We used VASP 6.6.1 with PBE to work out which share of O replaced by S gave MgO (rock salt) a density of 3.257 g/cm³, allowing 0.080 g/cm³ either way. Only the settings 0, 25, 50 and 100 % are admissible for the calculations.

To begin with we ran at 25 %, and the result was 3.078 g/cm³. The value was below the target, but a single point did not show the direction, so we tried 0 % next and got 3.495 g/cm³. So the search ended without a setting that hit 3.257 g/cm³. The results for 0 % and 25 % sat on either side of it, and no setting lay between those two. Neither was within the tolerance. The nearer was 25 %, giving 3.078 g/cm³. By linear interpolation the target would have been reached at about 14 %.